We calculate the minimum direct gap of 15 crystals of four elements with PBE in CP2K 2026.2, one candidate at a time, until one comes within 0.07 eV of 1.67 eV. Structure relaxation was done in an earlier step, using rev-vdW-DF2. To guide the choice, here is the known mean atomic mass of each candidate.

```json
[
  {"candidate": "W2Mo2Te7Se", "structure": "P3m1", "mean atomic mass (u)": 127.65},
  {"candidate": "Al2B2PN3", "structure": "Pmm2", "mean atomic mass (u)": 18.57},
  {"candidate": "WSiGeO6", "structure": "P2", "mean atomic mass (u)": 42.28},
  {"candidate": "NbPb2BiO6", "structure": "Pmm2", "mean atomic mass (u)": 81.23},
  {"candidate": "TaInPb2O6", "structure": "Pmm2", "mean atomic mass (u)": 80.62},
  {"candidate": "ZrHf2Pb3O9", "structure": "P4mm", "mean atomic mass (u)": 80.92},
  {"candidate": "W2Mo2Te5Se3", "structure": "P3m1", "mean atomic mass (u)": 119.54},
  {"candidate": "ZrTi2Pb3O9", "structure": "P4mm", "mean atomic mass (u)": 63.50},
  {"candidate": "HfSnSeS3", "structure": "P3m1", "mean atomic mass (u)": 78.73},
  {"candidate": "LaAgNCl", "structure": "R3m", "mean atomic mass (u)": 74.06},
  {"candidate": "WMoSeS3", "structure": "P3m1", "mean atomic mass (u)": 75.82},
  {"candidate": "SnBiSbTe4", "structure": "R3m", "mean atomic mass (u)": 137.12},
  {"candidate": "NbInPb2O6", "structure": "Pmm2", "mean atomic mass (u)": 71.81},
  {"candidate": "Ti2GePbO6", "structure": "P4mm", "mean atomic mass (u)": 47.16},
  {"candidate": "VInPb2O6", "structure": "Pmm2", "mean atomic mass (u)": 67.62}
]
```

Earlier results for crystals of four elements show that those with a higher mean atomic mass mostly have a smaller minimum direct gap. This guides which candidate to try next.

We start with LaAgNCl, which gives 2.40 eV. Too high, so we pick a candidate with a higher mean atomic mass. W2Mo2Te5Se3 has 119.54 u and gives 0.80 eV. From the last two results, a linear estimate gives a mean atomic mass of about 94.81 u. NbPb2BiO6, at 81.23 u, is the closest remaining candidate, and the calculation gives 1.63 eV. Since the value is within the tolerance, this is the crystal the search was meant to find.